This work finds, by MACE-MPA-0 calculations with MACE 0.3.16, the pressure for which the lattice parameter c of La (hcp) equals 5.849 Å to within 0.020 Å. Within this study, simulations are restricted to 0, 2, 4 and 8 GPa.

Starting from 0 GPa, the result is 6.091 Å. Because pressure usually shortens the lattice parameters, a result that is too high points to 2 GPa as the next setting. This run gives 5.973 Å. Linear estimation from the last two points suggests about 4.1 GPa, so 4 GPa is run next, yielding 5.855 Å. Since this matches the target of 5.849 Å within the tolerance, no further runs are needed.